# Si4GeC3 (P-43m): adjusting biaxial strain in the (001) plane to reach a prescribed volume per atom

The question addressed is which biaxial strain in the (001) plane brings the volume per atom of Si4GeC3 (P-43m) to 12.81 Å³, within 0.01 Å³. Answers are obtained from CHGNet 0.3.0 calculations carried out in the chgnet package. Calculations are available only at the following settings: 0, +1, +2 and +3 %.

The first run, at 0 %, gives 12.69 Å³.

So far the value is too low. It is known that stretching a crystal usually gives it more volume. The search therefore moves to +1 %, and the result is 12.78 Å³.

Although the change was in the right direction, the target was not reached. Continuing to +3 % yields 12.86 Å³.

According to a linear estimate based on the last two runs, the target should be met at about +1.8 %. At +2 %, the nearest setting that can be used, the result is 12.82 Å³.

This value satisfies the tolerance, and the search therefore ends.